This protocol describes a search for the biaxial strain in the (0001) plane at which the density of Al2O3 (R-3c) equals 3.90 g/cm³ within 0.01 g/cm³. All runs use PET-OMAD-S in UPET. In this protocol, the allowed settings are fixed to -2, -1, 0, +1 and +2 %. Intermediate settings cannot be run.

We begin with 0 %, which yields 3.95 g/cm³.

Known from physics: stretching a crystal usually lowers its density. With the current value too high, the search moves to +2 % and obtains 3.84 g/cm³.

A straight line through the two latest points gives about +0.9 %. We run the nearest available setting, +1 %, and get 3.89 g/cm³.

The result is within the tolerance, which completes the search. In total we made three runs.